Calculations with WC in SIESTA, one candidate at a time, are used to find which of 9 films with (001) faces has a maximum atomic spin moment of 0.817 μB, within 0.060 μB. A relaxation with PBEsol preceded these calculations and provided the crystal structures.

Before the search, we gather the density of states near the Fermi level of each candidate from earlier calculations into a table.

```
candidate     crystal structure                     film  DOS within 0.2 eV of the Fermi level (states/eV per atom)
Fe2CoPt(001)               Cmcm                    6.1 Å                                                      0.805
MnSi(001)                 P2_13                    6.7 Å                                                      0.578
NiPd(001)                  C2/m                    4.3 Å                                                      1.659
Fe2MoB4(001)               Immm                   18.8 Å                                                      0.486
CoCu(001)                  P2/m                    6.1 Å                                                      0.999
Fe7Mo2(001)                   –  13 Å, Mo at the surface                                                      0.962
CoNi4(001)                 C2/m                   10.5 Å                                                      1.494
Ta2Fe7(001)                   –  13 Å, Ta at the surface                                                      0.974
MnCu2Sn(001)               Cmcm                    4.3 Å                                                      0.532
```

For films with (001) faces, earlier results suggest that the maximum atomic spin moment tends to be smaller when the density of states near the Fermi level is higher. We let this guide the search. A calculation for Ta2Fe7(001) comes first and yields 2.375 μB. Too high. We therefore choose CoNi4(001), whose density of states near the Fermi level is higher (1.494 states/eV per atom), and find 1.695 μB. This is too high, so we turn to a crystal with a higher density of states near the Fermi level: NiPd(001), with 1.659 states/eV per atom. It gives 0.827 μB. Since this crystal meets the target, the search is finished after three runs.